At which share of Se replaced by S does GaSe (R3m) reach a density of 5.2 g/cm³, within 0.1 g/cm³? We answer this with LDA calculations in CP2K 2026.2. Any run has to use one of 0, 25, 50, 75 and 100 %.

Starting at 50 %, the calculation yields 4.7 g/cm³.

Too low so far. To find the right direction, a second run at 25 % is made, giving 5.0 g/cm³.

Next, a linear estimate: about 8 %. The nearest available setting is 0 %, and it gives 5.2 g/cm³.

The target of 5.2 g/cm³ is thus met within the tolerance after three runs.